## Search for the shear strain between [001] and [110] at which PdPt (I4_1/amd) reaches a target mean nearest-neighbour distance

For PdPt (I4_1/amd), the shear strain between [001] and [110] is varied until the mean nearest-neighbour distance comes within 0.0020 Å of 2.7234 Å, with each setting calculated in UPET 0.3.1 at the PET-OMAD-S level. The available settings are limited to 0, +1.2, +2.4 and +3.6 %, and no runs are possible at other values.

Starting at 0 %, the first result is 2.7462 Å. The first run was made at the extreme setting of the range, and the value obtained there was too high. Only settings on one side remain, so +2.4 % is run next. It gives 2.7230 Å. The search therefore ends, the target of 2.7234 Å having been reached within the tolerance after two runs. An exact value of 2.7234 Å is expected at roughly +2.36 %, as estimated by interpolation between runs.